# Tuning the change in volume per atom of HgCdSe2 (P3m1) through the pressure

Using PBE in GPAW, we seek the pressure for which the change in volume per atom of HgCdSe2 (P3m1) comes to -7.490 %, allowing a tolerance of 0.300 %. Only the settings 1, 2, 3 and 4 GPa were available for the calculations, and any answer must be drawn from them.

At 1 GPa, the initial run gives -2.143 %. With the first run at a limit of the range and its value too high, the search could move in one direction only. It turned next to 3 GPa, and the result was -5.760 %. The straight line through the two latest points crosses the target at about 4.0 GPa, and the nearest available setting, 4 GPa, yields -7.317 %. This meets the target of -7.490 % within the tolerance, and the search stops.